## Tuning the volume per atom of Ta2MoO8 (Cmm2) by biaxial strain in the (100) plane

Looking for the biaxial strain in the (100) plane that gives Ta2MoO8 (Cmm2) a volume per atom of 14.13 Å³ (within 0.02 Å³). Using PBEsol in VASP. Settings are limited to 0, +0.8, +1.6 and +2.4 %. Other values cannot be run.

First run at +2.4 %: 14.28 Å³. The result is too high. From physics, stretching a crystal usually gives it more volume. So the search goes to +0.8 %. It gives 13.96 Å³. A line through the last two points hits the target near +1.65 %. Closest option is +1.6 %. Got 14.12 Å³. This is within the tolerance of the target. The search ends.